We want the thickness of a film with (0001) faces at which the electron affinity of MgTiO3 (R-3) comes to 1.463 eV, give or take 0.040 eV. Calculations with PBE in CP2K 2026.2 should tell us. The crystal structures had been relaxed beforehand with PBEsol. The choice is restricted to the settings we can actually run, which are 4.6, 9.2, 13.9 and 18.5 Å.

We start at 13.9 Å and get 2.279 eV. Too high so far. One run is not enough to know which way to go, so a second one at 4.6 Å follows, giving 1.453 eV. Good enough: it is inside the tolerance band around 1.463 eV, so no further runs are needed.